**Tuning the volume per atom of Cd4TeSe2S (Pm) by biaxial strain in the (001) plane**

Aim: the biaxial strain in the (001) plane that brings the volume per atom of Cd4TeSe2S (Pm) to 29.26 Å³, within 0.05 Å³. Method: PET-MAD-S 1.6 in UPET. I can run the calculations only at the following settings: -2, -1, 0, +1 and +2 %.

My first calculation is at +2 %, with a result of 29.97 Å³. The last run left the value too high. Given that stretching a crystal usually gives it more volume, the next setting should be +1 %. With it I get 29.69 Å³. From a straight line through the last two results, I expect the target near -0.5 %. At -1 %, the nearest setting I can use, the result is 29.15 Å³. With the target between the values at -1 % and +1 %, the next run is at 0 %. It yields 29.42 Å³. I stop here with no setting inside the tolerance. The results for the adjacent settings -1 % and 0 % lie on either side of 29.26 Å³. Of these, -1 % comes closer, at 29.15 Å³. Interpolating linearly between them, I would expect the target at about -0.6 %.

Below, the runs described in this protocol are given in the order in which I made them.

```
strain (%)  volume per atom (Å³)
2                          29.97
1                          29.69
-1                         29.15
0                          29.42
```